### Candidates among crystals that contain tellurium for a required minimum direct gap

Among 11 crystals that contain tellurium, the one with a minimum direct gap of 4.2 eV, within 0.1 eV, was sought. The minimum direct gap was calculated for one candidate at a time with r2SCAN in GPAW. The crystal structures had previously been relaxed with r2SCAN+D3(BJ).

The candidates are listed below together with their known mean atomic mass.

```
candidate           mean atomic mass (u)
Al2TeSe (P3m1)                        65
Ga2TeSe (P-3m1)                       87
InTe (P6_3/mmc)                      121
Mo2TeSeS2 (P3m1)                      77
TeH2O3 (P1)                           30
Al2TeSe (P-3m1)                       65
GaTe (P6_3/mmc)                       99
Al2Ga6TeSe7 (P3m1)                    72
MoTeS (P6_3mc)                        85
WTeSe (P6_3mc)                       130
In4Te2SeS (Cm)                       103
```

Earlier results for crystals that contain tellurium show that those with a higher mean atomic mass mostly have a smaller minimum direct gap. This relation was used to guide the choice of candidates. For InTe, the first candidate, the calculation gave 0.8 eV. As the value fell short of the target, TeH2O3, whose mean atomic mass is lower at 30 u, was calculated next and gave 4.2 eV. This crystal is thus the one that was looked for, and no further candidates were calculated.